### Finding the pressure that gives GaB2AsN2 (P3m1) its target lattice parameter a

This search fixes the pressure for which GaB2AsN2 (P3m1) reaches a lattice parameter a of 3.0183 Å, give or take 0.0030 Å. Calculations: PBEsol, VASP 6.6.1. The setup allows runs at 0, 2.5, 5, 7.5 and 10 GPa and at no other settings.

We begin with 0 GPa, which yields 3.0751 Å.
The value so far is too high. Since pressure usually shortens the lattice parameters, the next run moves to 5 GPa, which gives 3.0461 Å.
From the last two runs a straight line gives roughly 9.8 GPa. We take 10 GPa as the nearest setting. Result: 3.0199 Å.
That is within the tolerance. The search takes three runs in total.